Looking among films with (11-20) faces for a set electron affinity

Aim: among 11 films with (11-20) faces, find one with an electron affinity of 3.863 eV, within 0.050 eV. Candidates are calculated one by one with PBEsol in GPAW 26.7.0. The structures used here were relaxed in advance at the PBE level. Each candidate has a known band gap from earlier calculations. They are as follows.

```
candidate,crystal structure,film,band gap (eV)
SrPbTe2(11-20),R-3m,9.4 Å,1.605
Si5Sn(11-20),P3m1,"8.0 Å, H-capped",1.109
Cd2TeS(11-20),R3m,8.9 Å,1.326
Al2SbAs(11-20),R3m,10.6 Å,0.531
NaYF4(11-20),R-3m,5.9 Å,5.883
InBP2(11-20),R3m,7.4 Å,0.552
Zn2CdTe3(11-20),P3m1,4.5 Å,2.347
GeSnTeSe(11-20),R3m,19.1 Å,0.477
Si2GeSn(11-20),R3m,"8.2 Å, H-capped",1.123
Sn3Te2Se(11-20),P-3m1,8.9 Å,0.653
Zn3TeSeS(11-20),P3m1,4.1 Å,2.741
```

Among films with (11-20) faces, a larger band gap has mostly gone with a smaller electron affinity in earlier results. The search uses this as a guide, within films with (11-20) faces. InBP2(11-20) is calculated first and gives 4.469 eV. Above the target, so the search moves to a larger band gap. SrPbTe2(11-20), with 1.605 eV, gives 3.052 eV. A straight line through the two latest results meets the target at a band gap of about 1.002 eV. Si5Sn(11-20) (1.109 eV) is the nearest still untried, and it gives 3.571 eV. On a linear estimate the target needs a band gap of about 0.830 eV. Among the remaining candidates, Sn3Te2Se(11-20) is closest at 0.653 eV. Its result is 3.866 eV. Having found the crystal that meets the target, the search stops after four runs.